I want to know at which pressure the lattice parameter b of ReWSe4 (P2_1/m) comes to 3.243 Å, within 0.002 Å. To find out, I run PBE+D3(BJ) calculations in VASP. For this question, I am limited to 0, 2, 4 and 6 GPa.

A run at 0 GPa comes first, and it yields 3.276 Å. My result is too high at this point. Since pressure usually shortens the lattice parameters, the next setting should be 2 GPa. It gives 3.259 Å.

A linear estimate based on the last two runs gives about 3.9 GPa. Since 4 GPa is the nearest setting available, I run it and find 3.242 Å. The result is close enough to the target, so I end the search after three runs.